# Tuning the maximum zone-centre phonon frequency without LO shift of Ti2CdPb (Pmmm) by biaxial strain in the (001) plane

The aim is to find the biaxial strain in the (001) plane at which the maximum zone-centre phonon frequency without LO shift of Ti2CdPb (Pmmm) reaches 218 cm⁻¹, within 1 cm⁻¹. Calculations with PBE in the unnamed code answer this. The set of possible settings was limited to -1.5, -0.75, 0, +0.75 and +1.5 %.

We begin at 0 %. The result is 215 cm⁻¹. This undershoots the target. To learn which way to move, we try +0.75 %. The result is 210 cm⁻¹. A straight line through the last two runs reaches the target at about −0.45 %. The nearest available setting is −0.75 %. It gives 220 cm⁻¹. The settings −0.75 % and 0 % are neighbours, and their results bracket the target of 218 cm⁻¹. Both results miss the tolerance. The closest result, 220 cm⁻¹, comes from −0.75 %. Interpolating linearly between the two gives an estimate of about −0.45 %.